The target is a mean nearest-neighbour distance of 2.11 Å ± 0.01 Å for Al4GeC2 (R3m). The pressure is varied, and each setting is evaluated with PET-OMAD-S in UPET. No settings other than 0, 1.5, 3 and 6 GPa are accessible in the calculations.

The search was started at 6 GPa, where a value of 2.09 Å was obtained. As the result is too low and pressure usually brings the atoms closer together, the search was moved accordingly. With 1.5 GPa, 2.13 Å was obtained.

Joining the last two results by a straight line puts the target at roughly 3.8 GPa. At 3 GPa, the nearest available setting, the result was 2.11 Å. With this result inside the tolerance, the search was concluded after three runs.